The aim here is to find the strain along [010] under uniaxial stress for which PbTeO3 (P2_1/m) has a band gap of 2.105 eV, within 0.007 eV, using PBEsol calculations in VASP. Runs are limited to -2, -1, 0, +1 and +2 %, and no intermediate settings are available.

A first calculation is made at 0 % and gives 2.158 eV. Because this is above the target and one run cannot show the trend, a second run at -1 % is needed. It yields 2.174 eV.

This step went in the wrong direction. A run at +2 %, on the other side, gives 2.042 eV. A linear estimate from the last two results places the target near +0.6 %. We therefore run at +1 %, the closest available setting, and obtain 2.103 eV. The result is within the tolerance of the target value, so no further runs are needed.